Which strain along [11-20] under uniaxial stress gives In2SeS (P-6m2) a band gap of 0.564 eV, allowing 0.005 eV? The answer comes from calculations with PBE+D3(BJ), run in GPAW. Runs can only be done at -1.5, -1, -0.5 and 0 %. Nothing in between is available.

A first run at 0 % gives a value of 0.500 eV. Run 1 was at an end of the available range. The value was too low. The search continues on the one remaining side. Setting −1 % gives 0.561 eV. This meets the tolerance, which ends the search after two runs.